The task is to find the pressure at which HfC (zinc blende) has a lattice parameter a of 4.9352 Å, to within 0.0070 Å. I use PBEsol in Quantum ESPRESSO 7.5 for the runs. Calculations can be run at 0, 4, 8 and 12 GPa, but not at values in between or beyond these.

The first run, at 0 GPa, gives 4.9949 Å. At this point the result was too high. It is known that pressure usually shortens the lattice parameters, so the next run used 4 GPa and gave 4.9563 Å. Drawing a straight line through the last two points, I expect the target at about 6.2 GPa. The run at 8 GPa, the nearest setting, gives 4.9209 Å. This search found no setting within the tolerance. The target, 4.9352 Å, lies between the results of the neighbours 4 GPa and 8 GPa. I keep 8 GPa as the closest, with 4.9209 Å, and a linear estimate between the two gives about 6.4 GPa.

I collect all of the runs in the following table, in the order in which they were made.

```
pressure (GPa)   a (Å)
0               4.9949
4               4.9563
8               4.9209
```